### Finding the right pressure for a target mean nearest-neighbour distance in Ni3Pt (Cu3Au type)

For Ni3Pt (Cu3Au type), I searched for the pressure that sets its mean nearest-neighbour distance to 2.5584 Å, within 0.0020 Å, using MEAM in LAMMPS 22 Jul 2025. The settings available to me were limited to 0, 2, 4, 6 and 8 GPa.

I began with 0 GPa, which gives 2.5667 Å. So far the value was too high. It is well established that pressure usually brings the atoms closer together, so the next setting to try was 4 GPa, and it gave 2.5510 Å. A straight line through the last two runs reaches the target at about 2.1 GPa. The nearest setting available is 2 GPa, and it gives 2.5587 Å. That result lies within the tolerance, so three runs were all it took.

The following table collects each of the runs mentioned so far, from first to last.

| pressure (GPa) | mean nearest-neighbour distance (Å) |
|---|---|
| 0 | 2.5667 |
| 4 | 2.5510 |
| 2 | 2.5587 |